The aim was to find which of 11 films that contain selenium had an ionisation energy of 5.80 eV, within 0.07 eV. The ionisation energy was calculated with r2SCAN+D3(BJ) in the unnamed code, one candidate at a time. Earlier calculations had already given the mean nearest-neighbour distance of every candidate. These values were as follows.

| candidate | crystal structure | film | mean nearest-neighbour distance (Å) |
|---|---|---|---|
| InCuSe2(110) | I-42d | 10.2 Å | 2.421 |
| Zn4CdTe4Se(100) | Imm2 | 6.4 Å | 2.541 |
| Ag2SeO4(001) | Fddd | 15.7 Å | 1.859 |
| Zn2BeTeSe2(11-20) | P3m1 | 8.0 Å | 2.321 |
| Zr5Se2O8(101) | – | 15 Å, Se at the surface | 2.183 |
| BaSe2(010) | C2/c | 7.2 Å | 2.679 |
| Sr5TeSe4(001) | I4/m | 12.6 Å | 3.104 |
| Si5Se2O8(10-10) | – | 7 Å, Se at the surface | 1.735 |
| NaAuSe(11-20) | P6_3/mmc | 6.6 Å | 2.609 |
| Ag2SnSeS2(100) | Cmc2_1 | 18.3 Å | 2.440 |
| Ba2HfSe4(100) | I4/mmm | 12.8 Å | 2.771 |

Since earlier results for films that contain selenium had mostly paired a larger mean nearest-neighbour distance with a lower ionisation energy, this relation was used to pick the next candidate.

1. The search started with Ag2SeO4(001), for which the result was 6.45 eV.
2. A result that high called for a larger mean nearest-neighbour distance. The next candidate, Zr5Se2O8(101), with a mean nearest-neighbour distance of 2.183 Å, gave 6.26 eV.
3. A linear estimate through the last two results suggested a mean nearest-neighbour distance near 2.967 Å. The nearest remaining candidate, Sr5TeSe4(001) at 3.104 Å, yielded 4.73 eV.
4. Following a straight line through the two latest results, the target lay at a mean nearest-neighbour distance of about 2.460 Å. Ag2SnSeS2(100), at 2.440 Å, was the nearest of those left and gave 5.50 eV.
5. A linear estimate from the last two results placed the target near a mean nearest-neighbour distance of 2.181 Å. The closest remaining candidate was Zn2BeTeSe2(11-20), at 2.321 Å, which gave 5.85 eV.

The result matched the target of 5.80 eV within the tolerance, so this crystal was the one sought.